For KHS (Pmc2_1), the share of K replaced by Na giving a lattice parameter a of 7.647 Å, to within 0.060 Å, was sought through a series of calculations with PBEsol in VASP. At no setting other than 0, 25, 75 and 100 % was a run possible.

The first run, at 100 %, gave 7.331 Å. At the outermost setting, the first run had returned a value below the target. The search continued on the one remaining side with 25 %, which gave 8.178 Å. A linear estimate from the last two runs gave about 72 %, and the calculation was therefore made at 75 %, the nearest setting, yielding 7.617 Å. This lay within the tolerance, and no further settings were tried.

The runs were entered in the following table in the order in which they were performed.

```
share replaced (%)  a (Å)
100                 7.331
25                  8.178
75                  7.617
```